This search looks for the strain along [1-100] under uniaxial stress that gives LaAlS3 (R-3c) a volume per atom of 20.04 Å³, allowing 0.01 Å³. All runs are done in Quantum ESPRESSO with PBEsol. The settings at which a run can be performed are -3, -1.5, 0, +1.5 and +3 %, and no intermediate values are available.

A first calculation at 0 % gives 19.95 Å³. So far the result is too low. It is known that stretching a crystal usually gives it more volume. The next setting is therefore +1.5 %, and it yields 20.04 Å³. The value is within the tolerance. The search ends.